### Screening crystals of four elements by mean nearest-neighbour distance

Here the task is to find, among 10 crystals of four elements, a crystal with a mean nearest-neighbour distance of 2.142 Å, within 0.030 Å. The mean nearest-neighbour distance is calculated in CP2K with PBE, candidate by candidate.

Below, each candidate is listed with its mean atomic mass, which is already known.

```
candidate,structure,mean atomic mass (u)
Sc3GaIn2N6,R3,43.19
RbScCdN2,P-4m2,54.17
Ca3Zr2HfO9,Cmmm,41.68
ZnPbSeS,P4/mmm,95.90
HfNb4C2N3,R-3m,61.62
Cs2NaLaCl6,Fm-3m,64.04
Al9CuAgIr,P4mm,50.54
Sr2ZrTiO6,P4mm,41.03
Sc2Cu3Ru3C2,P-4m2,60.78
ScGaBi2O6,R3,62.86
```

The choice of candidates rests on earlier results for crystals of four elements: in these, a higher mean atomic mass usually comes with a larger mean nearest-neighbour distance.

The search starts with HfNb4C2N3, which gives 2.227 Å. The value exceeds the target, so the search moves to a lower mean atomic mass, taking Sc2Cu3Ru3C2 (60.78 u). Its result is 2.166 Å. This crystal is therefore the one sought, and the search ends.